**Which strain along [0001] under uniaxial stress gives SiO2 (P3_221) the volume per atom we want?**

Using SevenNet-0+D3(BJ) in SevenNet 0.13.0, we search for the strain along [0001] under uniaxial stress at which the volume per atom of SiO2 (P3_221) equals 12.790 Å³ within 0.020 Å³. The available runs cover -1.2, 0, +1.2 and +2.4 %, and no other settings.

At -1.2 %, the first calculation gives 12.529 Å³. The current value is too low. We know that stretching a crystal usually gives it more volume. That points to +1.2 % as the next setting, and it gives 12.723 Å³.

The linear estimate from the last two runs is about +2.0 %. Of the available settings, +2.4 % is nearest. It gives 12.832 Å³. None of the available settings works. The results for the neighbouring settings +1.2 % and +2.4 % lie on either side of 12.790 Å³, each outside the tolerance. The best we can offer is +2.4 %, at 12.832 Å³. A straight line between the two results gives about +1.9 % for the target.